Using VASP with r2SCAN, we search for the strain along [100] under uniaxial stress that brings the volume per atom of Cu2ZnSnSe4 (I-42m) to 23.02 Å³ within 0.01 Å³. The accessible settings are restricted to -1.6, -0.8, 0, +0.8 and +1.6 %.

At −0.8 %, the result is 23.07 Å³.

The result so far is too high. Given that stretching a crystal usually gives it more volume, −1.6 % is run next and yields 23.03 Å³.

This is within tolerance, and the search ends.